The aim is to find the strain along [001] under uniaxial stress at which YTlBr4 (Cmmm) has a minimum direct gap of 2.723 eV, to within 0.005 eV. The runs use PBEsol in GPAW 26.7.0. The settings available for the runs are 0, +0.75, +1.5 and +2.25 %, and no others.

Run one is at 0 %. It gives 2.658 eV. The value from the first run, made at the extreme setting, is too low. With only one direction left, we take +0.75 % next. The result is 2.692 eV. Following a straight line through the two latest results, the target should lie near +1.43 %. The run at +1.5 %, the nearest setting, gives 2.723 eV. That result is close enough to the target of 2.723 eV, and we stop after three runs.

Below is the full list of runs, kept in the order in which they were done.

```
strain (%)  minimum direct gap (eV)
0                             2.658
0.75                          2.692
1.5                           2.723
```